Which strain along [11-20] under uniaxial stress gives Al2Ga2BP5 (R3m) the desired minimum direct gap

We seek the strain along [11-20] under uniaxial stress that brings the minimum direct gap of Al2Ga2BP5 (R3m) to 0.54 eV. The tolerance is 0.01 eV. Calculations use PBE in CP2K 2026.2. Calculations are available only at -4.5, -3, -1.5 and 0 %.

A first run at 0 % yields 0.77 eV. The search began at an end of the available settings. That result exceeds the target. The next candidate is −3 %, on the only side left. It yields 0.66 eV.

This moves toward the target but falls short. At −4.5 %, further on, the result is 0.55 eV. The tolerance is met, and the search ends here.